### Target band gap of MgTe2 (Pa-3): determination of the biaxial strain in the (111) plane

The biaxial strain in the (111) plane is sought at which MgTe2 (Pa-3) has a band gap of 1.138 eV within 0.005 eV. Each run is a revPBE calculation in ABINIT. The crystal structures were relaxed beforehand with PBE. Runs can be performed at -1.5, -0.75, 0, +0.75 and +1.5 % and at no other setting.

A first run at −1.5 % yields 1.088 eV.
With the first run at an extreme setting giving too low a value, the search can continue on one side only. It continues with −0.75 %, which gives 1.116 eV.
A linear estimate from the last two runs puts the target near −0.16 %. The closest setting available is 0 %, which gives 1.138 eV.
The result is within the tolerance, so the search stops here, after three runs.